Share of Al replaced by Ga as a control on the band gap of Al2InN3 (Cmc2_1)

This search targets a band gap of 1.720 eV, within 0.070 eV, for Al2InN3 (Cmc2_1). The variable is the share of Al replaced by Ga, and PBE calculations in CP2K 2026.2 supply each value. We take the geometries from an earlier relaxation with PBEsol. We restrict the runs to 0, 25, 50, 75 and 100 %, and no intermediate settings are computed.

At 0 %, the first calculation yields 2.384 eV.

With the first run at the edge of the range and its value too high, every remaining candidate lies on one side. The search turns to 25 % and obtains 2.072 eV.

Drawing a straight line through the two latest results puts the target near 53 %. At 50 %, the closest setting on offer, the result is 1.756 eV.

With this result inside the tolerance, the search concludes.

The following table collects each run in turn, from first to last.

```json
[
  {"share replaced (%)": 0, "band gap (eV)": 2.384},
  {"share replaced (%)": 25, "band gap (eV)": 2.072},
  {"share replaced (%)": 50, "band gap (eV)": 1.756}
]
```